Among 12 crystals of four elements, the search looks for a formation energy of -0.6853 eV/atom, within 0.1000 eV/atom. Each candidate receives its own calculation with SevenNet-l3i5 in SevenNet 0.13.0.

For every candidate, the mean atomic mass is already known and appears in the table.

```
candidate   structure  mean atomic mass (u)
LiTi2BiO6      P4/mmm                  40.8
Al2GaInN4        P3m1                  36.8
Cs4NbPtF12      P-3m1                  58.2
ZrNiPt2Ge4         Pm                 103.8
Si2CSO             Cc                  23.2
Ba2SrNb3O9      P-3m1                  52.3
K2TaBiO6        Fm-3m                  56.4
ZrHf2NbO8        Amm2                  55.8
TiWCN             R3m                  64.4
FeCoNiPt         P2/m                  92.1
YScAl2O6        P-3m1                  28.4
ZrTiW2Si4          Pm                  77.4
```

Earlier results for crystals of four elements show that those with a higher mean atomic mass mostly have a higher formation energy. This guides the choice of candidates. A calculation for LiTi2BiO6, the first candidate, gives a formation energy of -2.3471 eV/atom. The result falls short of the target. The search moves to a higher mean atomic mass and takes TiWCN (64.4 u), which gives -0.6682 eV/atom. The crystal therefore fits the target, which ends the search.